Goal: a bulk modulus of 359.02 GPa, within 10.00 GPa. Candidates: 16 crystals of two elements. Method: r2SCAN in the unnamed code, one candidate per run. Earlier calculations give the volume per atom of each candidate:

\begin{tabular}{lr}
\hline
candidate & volume per atom (Å³) \\
\hline
SnO2 (fluorite) & 10.84 \\
LuS (rock salt) & 19.25 \\
PtSb (NiAs type) & 20.90 \\
PtBi (NiAs type) & 23.02 \\
PdRu (P-3m1) & 14.23 \\
WMo (P4/nmm) & 15.77 \\
IrRu (P-3m1) & 13.88 \\
CdS (zinc blende) & 25.38 \\
HfN (zinc blende) & 14.64 \\
AlP (NiAs type) & 15.99 \\
TaP (rock salt) & 16.04 \\
HfN (rock salt) & 11.58 \\
PbSe (rock salt) & 29.47 \\
CoGe2 (fluorite) & 14.64 \\
TaN (rock salt) & 10.62 \\
MgS (zinc blende) & 22.69 \\
\hline
\end{tabular}

Earlier results for crystals of two elements show that a larger volume per atom mostly goes with a lower bulk modulus. This guides the choice.

We calculate WMo first. It gives 296.50 GPa. Below the target. Next candidate: IrRu, with a smaller volume per atom of 13.88 Å³. Result: 358.63 GPa. Done. IrRu has 358.63 GPa, close enough to 359.02 GPa. In total: two runs.